### Determination of the biaxial strain in the (0001) plane that gives MgCo6Si3Ge3 (P-6m2) the required in-plane stress

At which biaxial strain in the (0001) plane does MgCo6Si3Ge3 (P-6m2) attain an in-plane stress of 7.18 GPa, within a tolerance of 0.90 GPa? Calculations with PBE in VASP are used to answer this. Calculations are available only at the following settings: -2.4, -1.2, +1.2 and +2.4 %.

A first calculation is carried out at -2.4 %. It gives -9.62 GPa.

At this stage the result is too low. It is known that more stretching needs more tensile stress. The search therefore moves to +1.2 %, where the calculated value is 4.13 GPa.

From the last two points, a linear estimate puts the target at roughly +2.0 %. Using +2.4 %, the nearest available setting, the calculation gives 7.80 GPa.

This is sufficiently close to 7.18 GPa, and the search concludes at this point.

The following table records every run described above, in the order of execution.

| strain (%) | in-plane stress (GPa) |
|---|---|
| -2.4 | -9.62 |
| 1.2 | 4.13 |
| 2.4 | 7.80 |